Among 8 crystals that contain tantalum, we looked for a crystal whose longitudinal speed of sound came to 4.919 km/s, to within 0.060 km/s, running PET-OMat-S in UPET for one candidate at a time. For every candidate the mean atomic mass was on hand from the start, listed in the table below.

```
candidate	structure	mean atomic mass (u)
TiTa5C6	P-3m1	85
Hf2TaSiC2	P3m1	98
TaNiGe	P6_3mc	104
TaCo3Ni3Mo	Pm	79
TiTaNbMo3	Cmm2	102
TaNbN2	P-6	75
Ta3Nb5P8	P3m1	78
Ta4NiPt	I422	163
```

We relied on a trend from earlier results for crystals that contain tantalum: a higher mean atomic mass mostly came with a lower longitudinal speed of sound.

The first candidate was Hf2TaSiC2, and its longitudinal speed of sound came out as 5.580 km/s. That was too high, so the next crystal had a higher mean atomic mass. It was TaNiGe, with 104 u, and it gave 4.950 km/s. That matched 4.919 km/s, which made this the crystal we had been after.